This memo reports a search for the biaxial strain in the (100) plane at which Zr3Ti4N7 (Immm) has a mean nearest-neighbour distance of 2.1348 Å, to within 0.0010 Å. All runs use PET-OMat-S in UPET 0.3.1. Runs are available only at -3, -2, -1 and 0 %.

A first calculation at 0 % returns 2.1597 Å.
Current result: too high. It is known that stretching a crystal usually moves its atoms apart. That points to -1 %, which gives 2.1510 Å.
From the last two points, a linear estimate places the target at about -2.9 %. The run at -3 %, the closest setting, returns 2.1346 Å.
The result meets the target (2.1348 Å) within tolerance. Search complete.